Which of these 11 crystals of space group Imm2 has a Drude plasma energy of 5.940 eV, within 0.100 eV? Each candidate is calculated in turn, with PBE in VASP.

Below is the volume per atom for each candidate, taken from earlier calculations.

| candidate | volume per atom (Å³) |
|---|---|
| Zr3Hf | 23.161 |
| ZrHf2CN2 | 12.133 |
| Hf3Ti | 21.240 |
| TiAl3 | 16.206 |
| Hf2NbCN2 | 11.648 |
| TaNbWC3 | 10.980 |
| HfTi3 | 18.667 |
| Hf2TiCN2 | 11.333 |
| Rh3Ru | 13.988 |
| Ru3Os | 13.888 |
| RhRu3 | 13.815 |

For crystals of space group Imm2, a larger volume per atom mostly goes with a lower Drude plasma energy. We use this to pick the next candidate. First candidate: TiAl3, giving 5.042 eV. Since the result is too low, the next candidate has a smaller volume per atom. This is Ru3Os, with 13.888 Å³. Its result: 8.077 eV. Since the result is too high, the next candidate has a larger volume per atom. This is Rh3Ru, with 13.988 Å³. Its result: 6.746 eV. The search ends without a match. The results so far and the search rule place the wanted volume per atom between 13.988 Å³ and 16.206 Å³. No untried candidate has a volume per atom in that range. The closest result was that of Rh3Ru, at 6.746 eV.